The question is which of 8 crystals of space group R32 has a maximum zone-centre phonon frequency without LO shift of 597.1 cm⁻¹ to within 10.0 cm⁻¹. The maximum zone-centre phonon frequency without LO shift is obtained candidate by candidate from SevenNet-0 calculations in SevenNet 0.13.0.

From earlier calculations, the volume per atom of each candidate is already known, and the values are listed below.

| candidate | volume per atom (Å³) |
|---|---|
| LaLuSc2O6 | 13.057 |
| LaScAl2O6 | 10.496 |
| LaLuAl2O6 | 10.645 |
| KLiTa2O6 | 12.389 |
| YScO3 | 13.453 |
| NaLiNb2Se6 | 24.708 |
| YAlO3 | 11.699 |
| Sr2Au3Sb3O8 | 16.092 |

Since earlier results for crystals of space group R32 show that a larger volume per atom mostly comes with a lower maximum zone-centre phonon frequency without LO shift, we choose the next candidate with this in mind. For the first candidate, LaScAl2O6, the calculation gives 749.9 cm⁻¹. Since the result is above the target, we turn to a crystal with a larger volume per atom, namely LaLuSc2O6 (13.057 Å³). It gives 664.8 cm⁻¹. Drawing a straight line through the last two results, we expect the target near a volume per atom of 15.094 Å³. The closest remaining candidate is Sr2Au3Sb3O8 (16.092 Å³), which yields 424.2 cm⁻¹. A straight line through the last two results puts the target at a volume per atom of about 13.911 Å³. Of the candidates left, YScO3 comes nearest with 13.453 Å³, and it gives 592.4 cm⁻¹. The search is thus finished after four runs, since this crystal is the one we set out to find.